## Finding a crystal with a chosen mean nearest-neighbour distance among crystals of space group R3m

Calculations with PET-OMat-S in UPET are used to find which of 13 crystals of space group R3m reaches a mean nearest-neighbour distance of 2.56 Å, within 0.03 Å. We go through the candidates one by one.

Each candidate comes with a known mean atomic mass, as listed here.

```
candidate      mean atomic mass (u)
Al4InAs4N                        54
YSc3AlN5                         32
SiGeSn2                          85
Al3In2As3P2                      60
Al3Ga2As4P                       55
BaSrHf2Pd4Bi4                   154
AgAuI2                          140
LuCoNiO4                         51
LaZnFeO4                         46
TiNbWC2                          70
MgZn3Cd3Se7                      79
CrCd2FePt2                      120
GeSnC12                          24
```

Among crystals of space group R3m, a higher mean atomic mass has mostly gone with a larger mean nearest-neighbour distance in earlier results. This helps us decide which candidate to try.

Our first calculation is for Al3In2As3P2. The mean nearest-neighbour distance is 2.46 Å. The result falls short of the target. So we look for a higher mean atomic mass and take TiNbWC2, with 70 u. Its result is 2.15 Å. The rule of thumb fails for TiNbWC2. Its result lies further from the target, so the mean atomic mass does not tell the whole story. We go on. We are below the target, so the next crystal should have a higher mean atomic mass. CrCd2FePt2 fits, with 120 u, and gives 2.69 Å. That is too high, so next we pick a crystal with a lower mean atomic mass: SiGeSn2, at 85 u. It gives 2.65 Å. The value is above the target. We therefore choose MgZn3Cd3Se7, which has a lower mean atomic mass of 79 u, and obtain 2.55 Å. That is close enough to 2.56 Å, and the search ends with this crystal.